Goal: a mean nearest-neighbour distance of 2.6865 Å for HgPbSe2 (single layer), within 0.0010 Å, by tuning the biaxial strain in its plane. Calculations: PBEsol in VASP. The settings open to me are -1.5, -0.75, 0, +0.75 and +1.5 %, and nothing else.

At 0 % the result is 2.6961 Å.

The current value is too high, and stretching a crystal usually moves its atoms apart. That points me to -1.5 %, which came out at 2.6824 Å.

By a straight line through the last two results, the target lies at about -1.05 %. I ran the nearest setting, -0.75 %, and got 2.6892 Å.

End of search, no setting found. The results for the neighbouring settings -1.5 % and -0.75 % bracket 2.6865 Å, yet both miss the tolerance. Best is -0.75 %, giving 2.6892 Å. By linear interpolation the target would sit near -1.05 %.